### Locating a prescribed minimum optical phonon frequency among crystals of space group Pm-3

Question: which of the 13 crystals of space group Pm-3 has a minimum optical phonon frequency of 82.7 cm⁻¹, within 2.0 cm⁻¹? The minimum optical phonon frequency is calculated with PET-OMAD-S in UPET 0.3.1, one candidate at a time. Each candidate, with its mean atomic mass, which is already known:

| candidate | mean atomic mass (u) |
|---|---|
| V6SiAs | 51 |
| AuIrMo6 | 121 |
| GaMo6P | 85 |
| Mo6SnPb | 113 |
| AgPtMo6 | 110 |
| InMo6As | 96 |
| Nb6SnPb | 110 |
| TiPtMo6 | 102 |
| Nb6AlP | 77 |
| Ta6AlPt | 163 |
| GaMo6As | 90 |
| Nb6BiSb | 111 |
| Ta6AlSb | 154 |

Earlier results for crystals of space group Pm-3 show that those with a higher mean atomic mass mostly have a lower minimum optical phonon frequency. This guides the choice among the candidates.

Starting with AgPtMo6, the minimum optical phonon frequency comes out as 88.3 cm⁻¹. Above the target, so the choice moves to a higher mean atomic mass. Mo6SnPb (113 u) gives 96.4 cm⁻¹. The result for Mo6SnPb moved away from the target, against the rule of thumb. So mean atomic mass is not all that counts. The search continues. Since the last result is too high, the next candidate has a higher mean atomic mass: AuIrMo6, at 121 u, giving 82.7 cm⁻¹. This meets the target of 82.7 cm⁻¹, so the search ends with this crystal.